Selecting crystals of space group P-3m1 by their density

We looked for a density of 4.0 g/cm³, within 0.1 g/cm³, among 15 crystals of space group P-3m1. One candidate at a time was calculated with PBE in VASP.

The table below gives the known mean atomic mass for each candidate.

```
candidate  mean atomic mass (u)
MgBeS3                    25.90
Ba3Bi2                   165.99
VBe2P3                    26.98
InBS2                     47.44
Sr2BN                     50.01
MgZr2N                    55.19
ZrBr5                     81.79
VMoS4                     45.86
Al2Cu3                    48.92
Ru3B2                     64.97
BaCa2P2                   55.89
Ga2SnO                    68.54
YMg2O2                    33.90
Ca2Sn2N                   66.32
BaMg2Sb2                  85.89
```

The search is guided by a trend seen in earlier results for crystals of space group P-3m1. In these, a higher mean atomic mass is mostly accompanied by a higher density.

The first calculation, for ZrBr5, gave 4.3 g/cm³. With the result above the target, we turned to Ga2SnO, whose mean atomic mass of 68.54 u is lower. It yielded 6.5 g/cm³. The result for Ga2SnO moved away from the target, against the rule of thumb. So the mean atomic mass is not all that counts. To lower the result, the next candidate needed a lower mean atomic mass. MgBeS3, with 25.90 u, gave 2.4 g/cm³. A straight line through the last two results puts the target at a mean atomic mass of about 42.54 u. Of the remaining candidates, VMoS4 comes nearest, at 45.86 u, and it gave 4.0 g/cm³. It is therefore the crystal that was looked for. The search required four runs.